Identifying a crystal with a target minimum direct gap among crystals that contain tin

Which of 12 crystals that contain tin has a minimum direct gap of 4.038 eV, within 0.100 eV? We calculated the minimum direct gap with LDA in VASP, one candidate at a time. Structural relaxation had been carried out beforehand using PBEsol. The known values of the mean atomic mass for the candidates are given in the following table.

```json
[
  {"candidate": "BaSnP2O8 (C2/m)", "mean atomic mass (u)": 37.16},
  {"candidate": "Sr2HfSnO6 (P4/m)", "mean atomic mass (u)": 56.84},
  {"candidate": "BaSnS3 (P6_3/mmc)", "mean atomic mass (u)": 70.44},
  {"candidate": "Cd4SnS6 (Cc)", "mean atomic mass (u)": 69.16},
  {"candidate": "Hf3SnS8 (I-42m)", "mean atomic mass (u)": 75.89},
  {"candidate": "MgSnO3 (R32)", "mean atomic mass (u)": 38.20},
  {"candidate": "SnO2 (I4/mmm)", "mean atomic mass (u)": 50.24},
  {"candidate": "GeSnO4 (Cmmm)", "mean atomic mass (u)": 42.56},
  {"candidate": "Cs2GeSnBr6 (P4/m)", "mean atomic mass (u)": 93.66},
  {"candidate": "SiSnC2 (R3m)", "mean atomic mass (u)": 42.70},
  {"candidate": "Ce3SnO8 (C2/m)", "mean atomic mass (u)": 55.59},
  {"candidate": "HfSnPb2O6 (P4/m)", "mean atomic mass (u)": 80.76}
]
```

The choice of candidates was guided by earlier results for crystals that contain tin, in which a higher mean atomic mass mostly goes with a smaller minimum direct gap.

The search started with Hf3SnS8, whose minimum direct gap comes out as 1.119 eV.

As the result falls short of the target, we turned to a crystal with a lower mean atomic mass, namely BaSnP2O8 (37.16 u), which yields 3.978 eV.

With the tolerance met, this crystal is identified as the one sought.